# Search over biaxial strain in the (0001) plane for a chosen density of CoCuAgPd (P3m1)

The density of CoCuAgPd (P3m1) was to be brought to 8.822 g/cm³, within 0.010 g/cm³, by choosing the biaxial strain in the (0001) plane. Each run used EAM in LAMMPS. Runs were possible only at 0, +0.8, +1.6 and +2.4 %.

The search started at 0 %, which gave 8.953 g/cm³. The last value came out too high. As stretching a crystal usually lowers its density, the appropriate side was clear, and +1.6 % produced 8.818 g/cm³.

The tolerance was met at this point, and the search for 8.822 g/cm³ was complete. Between the runs, 8.822 g/cm³ itself corresponded to about +1.553 %, by interpolation.